At which biaxial strain in the (110) plane does the in-plane stress of GaInSe2 (I4/mcm) reach 0.9 GPa? We allow a tolerance of 0.1 GPa and find the answer with PET-OMat-S calculations in UPET 0.3.1. It helps to know from the start that runs are possible only at -1.5, -0.75, +0.75 and +1.5 % and at no setting in between.

To start, we run the calculation at +0.75 %. It gives 0.4 GPa. At this point the result is too low. Here a basic fact helps us: more stretching needs more tensile stress. Following it, we choose +1.5 % for the next run and obtain 0.8 GPa. This is within the tolerance, so we stop. In total the search needed two runs.